The question is which pressure brings the volume per atom of SiCO4 (C2) to 12.333 Å³ within 0.100 Å³. It is answered by runs with PBEsol in VASP. The available settings are limited to 0, 2.5, 5 and 7.5 GPa.

The first run is at 0 GPa and gives 13.474 Å³. So far the value is too high. It is known that pressure lowers the volume per atom. This points to 2.5 GPa as the next setting. The result is 12.288 Å³. This is within the tolerance of the target. The search ends with two runs in total. The runs, interpolated, place exactly 12.333 Å³ near 2.41 GPa.